**Locating a crystal of required band gap among crystals that contain indium**

Problem: from 13 crystals that contain indium, find a crystal with a band gap of 1.48 eV (tolerance 0.10 eV). The band gap is computed with HSE06+D3(BJ) in the unnamed code for one candidate at a time. All calculations used structures previously relaxed with PBE. For all candidates the mean atomic mass is known in advance:

```
candidate	structure	mean atomic mass (u)
AlIn4Sb3P2	R3m	91.35
In7Sb3As3P	P1	101.77
AlIn4Sb3N2	R3m	87.96
Al2GaInAsP3	Cm	50.79
GaInO3	P6_3/mmc	46.51
GaIn2As2P	P3m1	80.03
ScInN2	R-3m	46.95
Al2In2As3P	Fmm2	67.42
In2SbP	P3m1	95.59
AlInAsP	Pmm2	61.92
AlInAs2	P-4m2	72.91
YSc2InN4	R3m	43.71
InCuO2	R-3m	52.59
```

For crystals that contain indium, earlier results suggest that a higher mean atomic mass usually comes with a smaller band gap, so the choice follows that trend.

For AlInAsP, chosen first, the result is 1.67 eV. Since the value exceeds the target, we turn to a crystal with a higher mean atomic mass, Al2In2As3P (67.42 u). Its result is 1.48 eV. This crystal is the one sought, and the search ends.